The aim is to find the share of K replaced by Na at which KHS (Pmc2_1) has an extinction coefficient at 193 nm of 0.42, to within 0.01. The runs use r2SCAN in VASP. These calculations start from structures that had already been relaxed with PBEsol. We can only run the calculations at 0, 25, 75 and 100 %.

We start at 75 % and get 0.56.

Too high so far. To learn which way to move, we add a run at 0 %, which gives 0.42.

This is within the tolerance, so the search ends here.